Task for Ba2SrO3 (P-3m1): tune the pressure until the band gap hits 2.40 eV, within 0.01 eV. All runs use PW91 in GPAW. The setup allows runs at 0, 1, 2, 3 and 4 GPa and at no other settings.

The run at 0 GPa gives 2.47 eV.

The first run sits at an end of the available settings and comes out too high. That leaves settings on one side only. Next is 2 GPa, which gives 2.40 eV. This meets the target of 2.40 eV, so no further runs are needed.